## Determination of the pressure at which CuSiO3 (Pmn2_1) attains a specified change in volume per atom

The pressure at which the change in volume per atom of CuSiO3 (Pmn2_1) reaches -4.94 %, within 0.20 %, is sought. It is determined by calculations with LDA in the unnamed plane-wave code. Calculations are available only at the settings 0.5, 1, 1.5 and 2 GPa.

The first run, at 0.5 GPa, gives -1.68 %.

The first run was made at an extreme of the available settings, and the value obtained was too high. Only the settings on one side therefore remain, and 1 GPa is taken next. It gives -3.04 %.

A straight line through the last two runs reaches the target at about 1.70 GPa. The nearest available setting, 1.5 GPa, gives -4.25 %.

The last two runs, joined by a straight line, put the target at roughly 1.79 GPa. The run is made at 2 GPa, the nearest available setting, and gives -5.31 %.

Between the neighbouring settings 1.5 GPa and 2 GPa no further setting is available, and the target of -4.94 % falls between their results. Neither result is within the tolerance. The best approximation is -5.31 %, obtained at 2 GPa. By interpolation along a straight line, the target would be reached at about 1.83 GPa.